A target maximum zone-centre phonon frequency without LO shift among crystals that contain tantalum

Target: a maximum zone-centre phonon frequency without LO shift of 766.8 cm⁻¹, within 30.0 cm⁻¹, among 11 crystals that contain tantalum. Each candidate is calculated in turn using PBEsol in VASP.

For each candidate, the mean nearest-neighbour distance from earlier calculations is as follows.

```
candidate	structure	mean nearest-neighbour distance (Å)
TaNbAs4	Cm	2.5965
Ta2WCN2	P3m1	2.1923
Li2TaAsO6	R-3	1.8793
TaO	Pm-3m	2.0969
TaVO4	P-4m2	1.9862
Ba2TaBiO6	Pmm2	2.1235
K2TaVO6	Fm-3m	2.0726
TaRuSb	half-Heusler	2.6513
Ta3Nb2	I4/mmm	2.8345
TaPd3	Cu3Au type	2.7691
TaNbMo2	Cmmm	2.7417
```

Among crystals that contain tantalum, a larger mean nearest-neighbour distance has mostly gone with a lower maximum zone-centre phonon frequency without LO shift in earlier results. The choice follows this.

Starting with Ta2WCN2, the calculated maximum zone-centre phonon frequency without LO shift is 720.3 cm⁻¹.

The last result is too low, so a crystal with a smaller mean nearest-neighbour distance comes next: Ba2TaBiO6, at 2.1235 Å. It gives 775.0 cm⁻¹.

This crystal is the one sought, and the search ends.